The question here is which of 15 crystals of two elements has a volume per atom of 11.797 Å³, within 1.000 Å³. The volume per atom is calculated with r2SCAN+rVV10 in the unnamed plane-wave code, one candidate at a time.

Before the search, we already know the mean atomic mass of each candidate, as listed below.

```
candidate             mean atomic mass (u)
CdS (P6_3mc)                          72.2
WS2 (fluorite)                        82.7
In2Se3 (P-3m1)                        93.3
RbBr (rock salt)                      82.7
CsI (CsCl type)                      129.9
AlP (zinc blende)                     29.0
Ti3Al (P-6m2)                         42.6
ZrAg2 (fluorite)                     102.3
GaSe (P6_3/mmc)                       74.3
CdF2 (fluorite)                       50.1
SrO (P6_3/mmc)                        51.8
PtSe2 (2H-MoS2 type)                 117.7
TiO2 (I4_1/amd)                       26.6
GaAs (zinc blende)                    72.3
ZnS (zinc blende)                     48.7
```

The choice is guided by what earlier results show for crystals of two elements: where the mean atomic mass is higher, the volume per atom is mostly larger as well.

1. The first candidate is WS2, whose volume per atom comes out at 16.644 Å³.
2. The value is too high, which points to a lower mean atomic mass. The next choice, CdS at 72.2 u, yields 25.037 Å³.
3. Contrary to the rule of thumb, CdS takes us further from the target. The mean atomic mass clearly does not decide everything, and we carry on. Since the result exceeds the target, the next choice is AlP, whose mean atomic mass of 29.0 u is lower. It yields 20.449 Å³.
4. The result lies above the target, so the search moves to a lower mean atomic mass. TiO2, at 26.6 u, gives 11.319 Å³.

This is the crystal we were looking for, and the search ends here.